Matching a target density of states near the Fermi level within a set of crystals that contain tungsten

Which of 11 crystals that contain tungsten has a density of states near the Fermi level of 0.48 states/eV per atom, to within 0.02 states/eV per atom? To answer this, the density of states near the Fermi level is calculated candidate by candidate with MS2, using VASP. Earlier calculations provide the mean nearest-neighbour distance for every candidate, and these values are collected in the table below.

| candidate | structure | mean nearest-neighbour distance (Å) |
|---|---|---|
| WMo3N4 | P-6m2 | 2.148 |
| TaW2MoN4 | Amm2 | 2.176 |
| TiWCN | R3m | 2.122 |
| HfWCN | P4/mmm | 2.177 |
| NbWSiGe | Pmm2 | 2.565 |
| Ta3W5 | Pmmm | 2.743 |
| AlRu3W2 | P4/mmm | 2.621 |
| Al3WN4 | P-6m2 | 2.041 |
| TiTaW2 | P4/mmm | 2.750 |
| Ir3Ru3W2 | P-6m2 | 2.679 |
| CuW | P4/nmm | 2.556 |

Among crystals that contain tungsten, a larger mean nearest-neighbour distance has in earlier results mostly gone together with a higher density of states near the Fermi level. The search uses this to decide which candidate to try. For WMo3N4, with which the search opens, the result is 0.33 states/eV per atom. This is too low, so the next candidate should have a larger mean nearest-neighbour distance. We choose HfWCN, whose mean nearest-neighbour distance is 2.177 Å, and obtain 0.50 states/eV per atom. This crystal thus meets the target within the tolerance, which concludes the search after two runs.